Goal: find among 13 crystals that contain gallium a crystal whose Young's modulus is 68.5 GPa, within 9.0 GPa. Each candidate was calculated separately with MACE-MPA-0+D3(BJ) in MACE 0.3.16. Earlier calculations had given the formation energy for every candidate, as shown in the following table.

```
candidate           formation energy (eV/atom)
Ga2In2TeSe3 (P3m1)                      -0.457
AlGa2Sb3 (P3m1)                         -0.103
ScZnGaO4 (Imma)                         -2.523
ScGa2InO6 (P-3m1)                       -2.434
Ga3In5Te8 (P3m1)                        -0.294
Al5GaN6 (R32)                           -1.264
Ga3In5S8 (P3m1)                         -0.629
Al2GaAs2P (Cm)                          -0.437
LuAl2GaO6 (R3)                          -3.082
Al2GaInSb4 (Pmm2)                       -0.080
AlGaIn3N5 (R3m)                         -0.363
Ga3In5Se8 (P3m1)                        -0.521
Lu2AlGaIn2N6 (Pm)                       -0.869
```

We used a trend from earlier results for crystals that contain gallium: those with a higher formation energy mostly have a lower Young's modulus.

The search began with Al2GaAs2P. Its Young's modulus was 101.5 GPa. This was too high, so a crystal with a higher formation energy came next: AlGa2Sb3, whose formation energy is -0.103 eV/atom. It gave 67.3 GPa. It was within the tolerance, so this crystal was the one sought and the search stopped.